Finding the share of Ir replaced by Ni that sets the mean nearest-neighbour distance of Ir (fcc)

This search looks for the share of Ir replaced by Ni at which the mean nearest-neighbour distance of Ir (fcc) comes to 2.63 Å, within 0.02 Å. Each run uses SevenNet-l3i5 in SevenNet 0.13.0. Only the values 0, 25, 50, 75 and 100 % can be sampled in the calculations.

A first run at 25 % yields 2.68 Å. This is too high. One run does not show which way to go, so a second run is made at 0 %. It gives 2.74 Å. A straight line through the last two runs reaches the target at about 46 %. The nearest available setting is 50 %, which gives 2.60 Å. We found no setting that fits. 25 % and 50 % are neighbouring settings, and their results bracket the target of 2.63 Å. Both fall outside the tolerance. 50 % gives the closest value, 2.60 Å. A straight line between the two results meets the target at about 41 %.